I searched for the biaxial strain in the (10-10) plane that gives LaCuO2 (R-3m) a band gap of 2.39 eV, accepting a deviation of 0.01 eV. All runs used PBEsol+D3(BJ)-ATM with the unnamed code. Please keep in mind that only -1.6, -0.8, 0, +0.8 and +1.6 % can be computed. Intermediate settings are not accessible.

At 0 %, the calculation gives 2.37 eV. The value is below the target. Since one point does not indicate the direction, I tried −1.6 % next, which gave 2.17 eV.

The last step went the wrong way, so the next run was at +0.8 %, on the other side. It gave 2.39 eV. This lies within the tolerance, so the search ends here.